# Screening crystals that contain palladium for a target longitudinal speed of sound

Question: which of 11 crystals that contain palladium has a longitudinal speed of sound of 6.38 km/s, within 0.10 km/s? The longitudinal speed of sound is calculated for one candidate at a time with MACE-MPA-0 in MACE. Known volume per atom per candidate, taken from previous calculations:

```
candidate	structure	volume per atom (Å³)
In3Ag2Au3Pd4	Imm2	17.703
FePd	WC type	14.105
Co2PdRuSi8	P2/m	14.262
Ni7PdSi8	Cm	12.422
CoPd2Si6	Immm	15.074
PdPt3Sb8	R-3	23.508
ZrPdSi	P-62m	16.573
Fe3CoNi4Pd4	Pmm2	12.901
Fe3Pd5	Pm	14.457
Fe3Co2Pd	P-3m1	12.504
Cu2AuPdSn2	P4/nmm	18.045
```

Earlier results for crystals that contain palladium show that a larger volume per atom mostly goes with a lower longitudinal speed of sound. This guides the choice of the next candidate.

The first candidate, Fe3Pd5, gives 4.74 km/s.

Since the value is below the target, Fe3Co2Pd follows, with its smaller volume per atom of 12.504 Å³. It gives 5.68 km/s.

Being below the target, this result points to a crystal with a smaller volume per atom. Ni7PdSi8, whose volume per atom is 12.422 Å³, gives 6.41 km/s.

The target was 6.38 km/s, and this crystal meets it. Search stopped after three runs.